For CdIr4 (R-3m), the biaxial strain in the (0001) plane was sought at which the strain normal to the plane equals 1.0 %, within 0.1 %. The answer was obtained from PBEsol calculations in VASP 6.6.1. The answer has to be looked for among -1.5, -0.75, +0.75 and +1.5 %, since runs are possible at these settings only.

A value of -1.0 % was obtained from the first run, at +1.5 %. Because the result so far was too low and a crystal that is stretched in a plane usually gets thinner across it, +0.75 % was chosen next. It gave -0.5 %. A linear estimate from the last two runs puts the target at about -1.50 %, so the nearest setting available, -1.5 %, was used next. It gave 1.0 %. The tolerance is met by this value, so the search was concluded.